Which of 12 crystals of the Cu3Au type has a Debye temperature of 94.35 K, within 6.00 K? We calculate the Debye temperature for one candidate at a time, using CHGNet 0.3.0 in the chgnet package.

The mean atomic mass is already known for every candidate. It is listed below.

```
candidate,mean atomic mass (u)
Cu3Pd,74.26
ZnAg3,97.25
Fe3Sn,71.56
NbCo3,67.43
Ag3Hg,131.05
TmMg3,60.46
Fe3Ge,60.04
NbIr3,167.39
GaPt3,163.74
YIn3,108.34
LaPb3,190.13
MgZr3,74.49
```

For crystals of the Cu3Au type, earlier results suggest a pattern. Where the mean atomic mass is higher, the Debye temperature is mostly lower. We let this guide the search.

The search opens with TmMg3, whose Debye temperature turns out to be 200.32 K. Too high. To bring the value down, we move to a higher mean atomic mass. The next candidate is YIn3 with 108.34 u, and it gives 97.80 K. This crystal meets the target of 94.35 K. The search took two runs.